### Finding the share of Si replaced by Sn that gives SiGe (zinc blende) a chosen volume per atom

The volume per atom of SiGe (zinc blende) is to reach 26.590 Å³ within 0.200 Å³. The share of Si replaced by Sn needed is found by calculations with GFN1-xTB in tblite. Calculations can be run at 0, 25, 50 and 75 % and at no other settings.

At 25 %: 24.075 Å³. The result is too low, but a single run does not give the direction. At 0 %: 23.140 Å³. The last two runs, joined by a straight line, put the target near 92 %. At 75 %, the closest setting available: 26.674 Å³. That matches 26.590 Å³ within tolerance, and the search stops here, after three runs.